To identify a crystal with a maximum zone-centre phonon frequency without LO shift of 3071.86 cm⁻¹ (tolerance 20.00 cm⁻¹) among 9 crystals of space group P-1, rVV10 calculations were run in the unnamed plane-wave code for one candidate at a time. The volume per atom of each candidate, known from earlier calculations, is listed below.

| candidate | volume per atom (Å³) |
|---|---|
| H8C13 | 8.984 |
| VCuH4O4 | 9.635 |
| NiCuH4O4 | 8.123 |
| H2C9S2I2N2 | 15.732 |
| H12C22SN2O2 | 9.917 |
| HgH4C3I2N | 17.559 |
| H3Se2C4NO | 13.004 |
| H5C9SClO | 10.950 |
| H2C9S2Br2N2 | 14.240 |

Among crystals of space group P-1, earlier results showed that the maximum zone-centre phonon frequency without LO shift was mostly lower where the volume per atom was larger, and candidates were chosen accordingly.

For H2C9S2I2N2, the first crystal calculated, the result was 3104.72 cm⁻¹. The next candidate, HgH4C3I2N, was chosen for its larger volume per atom of 17.559 Å³, because the previous value was too high. It gave 3066.14 cm⁻¹. This matched the target of 3071.86 cm⁻¹ within the tolerance, so this crystal was the one being looked for.